Which of 13 films with (100) faces has an ionisation energy of 6.5 eV, within 0.2 eV? The ionisation energy is calculated for one candidate at a time with PBEsol in the unnamed code. For each candidate, the mean nearest-neighbour distance has already been calculated. The values are as follows.

| candidate | crystal structure | film | mean nearest-neighbour distance (Å) |
|---|---|---|---|
| BaScIO2(100) | Cmcm | 6.0 Å | 2.35 |
| Li3SbO4(100) | I4/mmm | 8.3 Å | 1.98 |
| CuBiS2(100) | Pnma | 9.2 Å | 2.36 |
| GeO2(100) | rutile | 17.7 Å | 1.87 |
| HfTiO4(100) | C2/m | 6.0 Å | 1.89 |
| Ga2O3(100) | Pbcn | 11.0 Å | 1.91 |
| Pb3O4(100) | Pbam | 10.2 Å | 2.22 |
| La2SbTe3(100) | P4/nmm | 8.8 Å | 3.09 |
| Mg5Zn10Te9S6(100) | – | 11 Å, S at the surface | 2.47 |
| Sc5AlN6(100) | C2/m | 6.6 Å | 2.12 |
| Ag2GeTeS2(100) | Imm2 | 8.3 Å | 2.35 |
| WO3(100) | P4/ncc | 7.9 Å | 1.77 |
| HfSiO4(100) | Pmn2_1 | 6.0 Å | 1.75 |

Within films with (100) faces, earlier work shows that a lower ionisation energy is mostly found together with a larger mean nearest-neighbour distance, and candidates are chosen accordingly.

The first candidate is Ag2GeTeS2(100), with an ionisation energy of 5.4 eV.

The result falls short of the target. The next candidate is therefore Sc5AlN6(100), whose mean nearest-neighbour distance is smaller at 2.12 Å, and it yields 3.3 eV.

The value for Sc5AlN6(100) departs from the target rather than approaching it, so the mean nearest-neighbour distance is only a partial guide. With the result below the target, HfSiO4(100) follows, having a mean nearest-neighbour distance of 1.75 Å, which is smaller. Its result is 7.2 eV.

The value lies above the target, so Ga2O3(100), whose mean nearest-neighbour distance of 1.91 Å is larger, is calculated next, giving 6.6 eV.

The result falls within the tolerance of the target, so this is the crystal being sought.